**HfSiO4 (F-43m): setting the volume per atom by varying the biaxial strain in the (111) plane**

The aim is to find the biaxial strain in the (111) plane that brings the volume per atom of HfSiO4 (F-43m) to 23.436 Å³, with a tolerance of 0.020 Å³. Runs were done with CHGNet 0.3.0 in the chgnet package. It should be kept in mind that calculations are possible at -1, 0, +1 and +2 % and at no other settings.

At −1 %, a value of 23.146 Å³ is obtained. The value so far is too low. Since stretching a crystal usually gives it more volume, the next run uses 0 %, which gives 23.298 Å³. A straight line through the last two runs reaches the target at about +0.9 %. The nearest available setting is +1 %, which gives 23.433 Å³. The result is close enough to the target of 23.436 Å³, and three runs were needed in total.